# Tuning the density of Li2Al3AgO6 (C2/m) by biaxial strain in the (001) plane

We seek the biaxial strain in the (001) plane for which the density of Li2Al3AgO6 (C2/m) equals 4.48 g/cm³ within 0.01 g/cm³. The calculations are done with PBE using VASP. Calculations could be carried out at -2.4, -1.6, -0.8 and 0 % and at no other settings.

The first run, at 0 %, gives 4.36 g/cm³. The result so far is too low. It is known that stretching a crystal usually lowers its density. The next run therefore uses -0.8 %. It gives 4.40 g/cm³. Fitting a straight line to the last two runs points to about -2.40 %. We take -2.4 % as the nearest option. The result is 4.48 g/cm³. This is close enough to the target value of 4.48 g/cm³. The search therefore ends.

All runs are collected in the following table. They appear in the order in which they were carried out.

```
strain (%)  density (g/cm³)
0                      4.36
-0.8                   4.40
-2.4                   4.48
```